The task is to find the biaxial strain in the (11-20) plane at which the density of LaLuAl2O6 (P-3m1) reaches 6.185 g/cm³, within 0.005 g/cm³. Each run is an r2SCAN calculation in VASP. Only the settings 0, +0.75, +1.5 and +2.25 % are supported for runs.

A first calculation at 0 % gives 6.220 g/cm³. +0.75 % is chosen next because the value is too high and stretching a crystal usually lowers its density. The calculation returns 6.188 g/cm³. The result matches the target 6.185 g/cm³ within the tolerance, so no further runs are needed.